The question addressed is which of 12 crystals of three elements has a minimum direct gap of 3.49 eV, within 0.10 eV. The minimum direct gap is calculated one candidate at a time with r2SCAN+rVV10 in VASP. The structures used here had been relaxed beforehand with PBE+D3(BJ). The following table gives the mean atomic mass, already known, for each candidate.

| candidate | structure | mean atomic mass (u) |
|---|---|---|
| Cd2PI | R3m | 95.67 |
| CdGeBr6 | R3 | 83.06 |
| W4SeS7 | Cm | 86.56 |
| WMoS4 | P-3m1 | 68.01 |
| TaBiF8 | Cmmm | 54.19 |
| AlHO2 | Cmc2_1 | 15.00 |
| AlB6N7 | Fmm2 | 13.56 |
| ZrHfSe4 | C2/m | 97.60 |
| GaInS2 | R3m | 62.17 |
| HfBrN | R-3m | 90.80 |
| HfSnSe4 | C2/m | 102.18 |
| TiBrN | Pmmn | 47.26 |

Among crystals of three elements, a higher mean atomic mass has mostly been found together with a smaller minimum direct gap in earlier results. The choice of the next candidate is guided by this.

A first calculation was made for CdGeBr6, giving 1.72 eV. Since the result was too low, TaBiF8 was chosen next for its lower mean atomic mass of 54.19 u. A value of 3.47 eV was obtained. With this result, the crystal sought is identified, and the search is stopped.